**Finding a target density of states near the Fermi level among crystals that contain vanadium**

Which of 14 crystals that contain vanadium has a density of states near the Fermi level of 0.70 states/eV per atom, within 0.02 states/eV per atom? We calculate the density of states near the Fermi level for one candidate at a time, with revTPSS in VASP 6.6.1. The table shows the mean nearest-neighbour distance for each candidate. These values come from earlier calculations.

| candidate | structure | mean nearest-neighbour distance (Å) |
|---|---|---|
| V2AlC | P6_3/mmc | 2.19 |
| HfTa2NbV2C4 | Pm | 2.14 |
| NbVC2 | P4/mmm | 2.16 |
| VGe2Sb | R3m | 2.57 |
| Ti2VWSi4 | Pmmm | 2.51 |
| TiVCN | R3m | 2.08 |
| Ti2TaVSi4 | Pmmm | 2.54 |
| VWC2 | Pmm2 | 2.14 |
| VAs2 | P6_222 | 2.71 |
| Ta2VC3 | I4/mmm | 2.14 |
| Zr2VC3 | P-3m1 | 2.24 |
| Ti2VC3 | P-3m1 | 2.12 |
| Ta2VC3 | P-3m1 | 2.17 |
| HfVSiC | R3m | 2.24 |

Earlier results for crystals that contain vanadium show a pattern. Those with a larger mean nearest-neighbour distance mostly have a higher density of states near the Fermi level. We use this to choose the next candidate.

The first candidate is TiVCN. Its density of states near the Fermi level comes out as 0.41 states/eV per atom. Too low. We need a larger mean nearest-neighbour distance, so we take Ti2VWSi4 (2.51 Å). It gives 0.56 states/eV per atom. The value is below the target. Next comes VAs2, whose mean nearest-neighbour distance is larger at 2.71 Å. The result is 0.71 states/eV per atom. So this is the crystal we were looking for.